The question is at which strain along [100] under uniaxial stress the band gap of Hg6Si2O7 (C2/m) equals 1.42 eV, to within 0.01 eV. It is answered by PBE+D3(BJ) calculations carried out in Quantum ESPRESSO. Runs are available only at the following settings: -1.6, -0.8, 0, +0.8 and +1.6 %.

The first run is made at 0 % and gives 1.31 eV. The value is too low, and the direction of change is not yet known. A second run at +1.6 % gives 1.19 eV. A straight line through the last two runs reaches the target at about -1.47 %. The nearest available setting is -1.6 %, which gives 1.42 eV. The tolerance is met. No further runs are made.